## The Young's modulus of crystals of four elements and the choice of a suitable crystal

Using PET-OMat-S in UPET 0.3.1, the Young's modulus is calculated for one candidate after another, in order to find which of 15 crystals of four elements reaches 211 GPa within 7 GPa. Earlier calculations provide the mean nearest-neighbour distance for every candidate, as shown below.

\begin{tabular}{lr}
\hline
candidate & mean nearest-neighbour distance (Å) \\
\hline
Mn3ZnAl5Cu3 (P4mm) & 2.59 \\
MnZnCdS3 (Imm2) & 2.42 \\
YScGa2N4 (Pm) & 2.02 \\
Al3InB2P6 (Cm) & 2.17 \\
Ti4Co4NiRu (P4/mmm) & 2.54 \\
YSc2InN4 (P1) & 2.27 \\
AlCoCuPt (P4mm) & 2.51 \\
Ti2V2PdSi3 (Pmmm) & 2.58 \\
MgZn2HgTe4 (Cm) & 2.72 \\
Mg3Cd3SeS5 (Cm) & 2.51 \\
ZnHgTeSe (Pmm2) & 2.62 \\
Y2Ga9InN12 (P1) & 1.99 \\
MgZnPb2Te4 (Cm) & 2.83 \\
AlGaInSb3 (Imm2) & 2.73 \\
Ti4ZnGeC2 (P-6m2) & 2.29 \\
\hline
\end{tabular}

Among crystals of four elements, the Young's modulus has in earlier results mostly fallen as the mean nearest-neighbour distance rises, and the search is guided accordingly.

The first crystal calculated is YSc2InN4, with a result of 272 GPa. To lower the result, the search moves to a larger mean nearest-neighbour distance: AlCoCuPt, with 2.51 Å, gives 153 GPa. The last two results suggest, by a linear estimate, a mean nearest-neighbour distance of about 2.39 Å. MnZnCdS3 is closest among those left, at 2.42 Å. It yields 56 GPa. The result for MnZnCdS3 moved away from the target, contrary to the rule of thumb. The mean nearest-neighbour distance is therefore not all that determines the result. The search continues. As the value falls short of the target, the next candidate should have a smaller mean nearest-neighbour distance. This is Ti4ZnGeC2, at 2.29 Å, which gives 206 GPa. This lies within the tolerance, and the crystal is accordingly the one sought.